The volume per atom is calculated with r2SCAN+D3(BJ)-ATM in the unnamed plane-wave code for one candidate at a time, until one of 9 crystals that contain selenium gives 33.9 Å³ within 0.3 Å³.

For each candidate, the known mean atomic mass is given in the following table.

```
candidate   structure  mean atomic mass (u)
Ga2SeS             Cm                    63
H2SeC6S2I2        P-1                    36
GeSeS            P3m1                    61
SeO3             R-3c                    32
WSe2           P6_3mc                   114
Hg5Te4Se          R3m                   159
BaLi2GeSe4      I-42m                    67
K3Ta2NbSe9     P4/mmm                    86
HfSn2Se3S3       P3m1                    83
```

The choice is guided by a trend seen in earlier results for crystals that contain selenium: the mean atomic mass and the volume per atom mostly rise together. The first candidate is BaLi2GeSe4, with a volume per atom of 25.4 Å³. The result is too low. WSe2, whose mean atomic mass is higher at 114 u, follows and gives 21.0 Å³. WSe2 does not follow the rule of thumb, as its result moved away from the target. The mean atomic mass thus does not account for everything, and the search is continued. Since the value is too low, Hg5Te4Se is calculated next for its higher mean atomic mass of 159 u. The result is 33.8 Å³. This crystal is therefore the one that was sought, and the search ends.